Among 12 crystals that contain iron, which reaches a maximum lasting d-shell moment of 3.880 μB to within 0.100 μB? w2dynamics 1.1.5 on the bands of Quantum ESPRESSO 7.5 calculations with PBEsol+DMFT, one candidate at a time, will tell. Before the property calculations, each structure was relaxed with r2SCAN. The DMFT results are for the paramagnetic state at 600 K. The maximum instantaneous d-shell moment of each candidate is known from earlier calculations:

```
candidate	structure	max. instantaneous moment of a d shell (μB)
Ba2FeF6	I4/mmm	3.915
Fe3As	Cu3Au type	2.402
In12FeOs3	Amm2	1.773
FeCoRuGe	F-43m	2.834
AlGaFe2Co4	P4/nmm	2.796
FeSn2	I4/mcm	2.158
Hf2FeNiO6	R3	3.869
FeNi6Sn	P4/mmm	2.797
Al2InFe3Co6	Immm	2.791
Al3GaFe2	C2	1.690
SrFeO3	cubic perovskite	3.871
AlIn2Fe3Co6	Immm	2.823
```

Earlier results for crystals that contain iron show that those with a larger maximum instantaneous d-shell moment mostly have a larger maximum lasting d-shell moment. This guides the choice of candidates. First run: AlGaFe2Co4, giving 2.594 μB. Since that is too low, Hf2FeNiO6, with a larger maximum instantaneous d-shell moment of 3.869 μB, is next. Result: 3.848 μB. This crystal is the one sought, and the search ends here.